Picking one of the crystals of space group Cm by its maximum zone-centre phonon frequency without LO shift

The task is to find, among 11 crystals of space group Cm, a crystal whose maximum zone-centre phonon frequency without LO shift is 363.7 cm⁻¹ within 30.0 cm⁻¹. The calculations use LDA in VASP. They are done one candidate at a time.

The volume per atom of every candidate is known from earlier calculations. Here they are.

```
candidate	volume per atom (Å³)
AlGaIn2O6	10.96
GeSnSe2	23.39
Al3GaSbAs3	23.80
HfTi2Pb3O9	12.56
ZnCd2Hg3Te6	32.26
Cs2Pb2Br3Cl3	36.42
GeSnTe2	27.89
GeSnS2	20.91
Si5Ge3	20.78
In3BN4	12.52
GaAl3As4	22.39
```

Earlier results on crystals of space group Cm help here. Where the volume per atom is larger, the maximum zone-centre phonon frequency without LO shift is mostly lower. The next candidate is chosen on this basis.

We start with Si5Ge3. The result is 489.4 cm⁻¹. We are above the target. We pick a crystal with a larger volume per atom. That is Al3GaSbAs3, with 23.80 Å³, and it gives 360.4 cm⁻¹. That crystal meets the target of 363.7 cm⁻¹. The search ends after two runs.